At which pressure does the linear thermal expansion coefficient at 300 K of MoSi2 (I4/mmm) reach 6.47 ×10⁻⁶/K, within 0.10 ×10⁻⁶/K? Calculations with PET-OMAD-S in UPET answer this. The available settings are 0, 5, 10 and 15 GPa. Runs at other settings are not possible.

At 0 GPa, the first calculation gives 7.33 ×10⁻⁶/K. The first run used an end of the available range and gave a value above the target. Only settings on one side remain, so 5 GPa is run next. It gives 6.71 ×10⁻⁶/K. Continuing in the same direction to 15 GPa gives 5.68 ×10⁻⁶/K. With the target between the results at 5 GPa and 15 GPa, the run at 10 GPa gives 6.17 ×10⁻⁶/K. No setting meets the tolerance. 5 GPa and 10 GPa are neighbours whose results bracket 6.47 ×10⁻⁶/K, and the closer of the two is 5 GPa at 6.71 ×10⁻⁶/K. Linear interpolation places the target near 7.2 GPa.

The table below lists all runs described above, in the order in which they were made.

```
pressure (GPa)  linear thermal expansion at 300 K (×10⁻⁶/K)
0                                                      7.33
5                                                      6.71
15                                                     5.68
10                                                     6.17
```